The task is to find the strain along [100] under uniaxial stress at which NiPd2IrGe2 (P-4m2) has a volume per atom of 14.26 Å³, within 0.01 Å³. For this, calculations are made with PBEsol in GPAW 26.7.0. The choice of settings is limited, since a run can be set up only at -2.4, -1.2, 0, +1.2 and +2.4 %.

First, the calculation is run at +1.2 %, giving 14.33 Å³. The result obtained so far is too high. This can be corrected by using the fact that stretching a crystal usually gives it more volume. On that basis 0 % is chosen, giving 14.30 Å³. If a straight line is drawn through the last two results, the target is reached at about −1.6 %. The run is made at the nearest available setting, −1.2 %, and gives 14.26 Å³. This is within the tolerance, so the search is complete.

For reference, every run made so far is given below, in order.

\begin{tabular}{lr}
\hline
strain (\%) & volume per atom (Å³) \\
\hline
1.2 & 14.33 \\
0 & 14.30 \\
-1.2 & 14.26 \\
\hline
\end{tabular}